The question here is which strain along [110] under uniaxial stress gives ZnCu2GeSe4 (I-42m) a minimum direct gap of 0.782 eV, to within 0.008 eV. Calculations with HSE06, run in the unnamed code, are used to answer it. The possible settings for a run are limited to 0, +1, +2 and +3 %, so the answer has to be found among these values.

We begin at 0 %, which yields 0.882 eV. The value obtained at the extreme setting used first is too high. This leaves only the settings on one side to be examined, beginning with +1 %, for which the calculation gives 0.844 eV.

A linear estimate from the last two points puts the target near +2.6 %, so the run is made at +3 %, the closest setting available, and gives 0.763 eV. The target lies between the results at +1 % and +3 %, so the next run is at +2 %, between the two. It gives 0.803 eV. The target of 0.782 eV is bracketed by the neighbouring settings +2 % and +3 %, but it is reached by neither of them within the tolerance. The smaller deviation belongs to +3 %, with 0.763 eV. Drawing a straight line between the two results, the target would lie at about +2.5 %.